The task is to find, among 11 crystals that contain lanthanum, one with an elastic constant C44 of 8 GPa to within 1 GPa. Candidates are calculated one by one with PET-MAD-S 1.6 in UPET 0.3.1.

The mean nearest-neighbour distance of each candidate is known from earlier calculations and is listed below.

```
candidate            mean nearest-neighbour distance (Å)
LaGaRu (P4/nmm)                                   2.7016
La2Br3Cl3 (P-6)                                   3.0199
La2Au2GePb (P3m1)                                 2.8986
Cs2LiLaCl6 (P4/mmm)                               2.8764
SrLa (WC type)                                    3.8841
LaOs4Bi12 (Im-3)                                  2.7767
LaO (rock salt)                                   2.5747
LaAg (CsCl type)                                  3.2873
NaCaLaBr6 (P312)                                  2.9320
Li2LaYCu4P4 (P-3m1)                               2.4886
LaPtSb (P-6m2)                                    2.8854
```

Among crystals that contain lanthanum, a larger mean nearest-neighbour distance has mostly gone with a lower elastic constant C44 in earlier results, and the choice is guided by this. The search begins with La2Au2GePb, which gives 35 GPa. The result exceeds the target. The next candidate is therefore SrLa, whose mean nearest-neighbour distance is larger at 3.8841 Å, and it yields 9 GPa. With 9 GPa, SrLa satisfies the target of 8 GPa, after two runs.